Determination of the strain along [110] under uniaxial stress at which WO3 (P4/nmm) attains a specified maximum zone-centre phonon frequency without LO shift

A value of the strain along [110] under uniaxial stress is sought for which WO3 (P4/nmm) has a maximum zone-centre phonon frequency without LO shift of 1018.0 cm⁻¹, within 3.0 cm⁻¹. The maximum zone-centre phonon frequency without LO shift is calculated with PBEsol using VASP 6.6.1. Calculations are available only at the settings 0, +1, +2 and +3 %.

At 0 %, a value of 1035.5 cm⁻¹ is obtained. The first run was made at an extreme of the available settings, and the value obtained was too high. Only the settings on one side therefore remain, and +2 % is taken next. It gives 998.0 cm⁻¹.

The last two runs, joined by a straight line, put the target at roughly +0.9 %. The run is made at +1 %, the nearest available setting, and gives 1016.1 cm⁻¹. The result agrees with the target, 1018.0 cm⁻¹, to within the tolerance. The search is therefore stopped.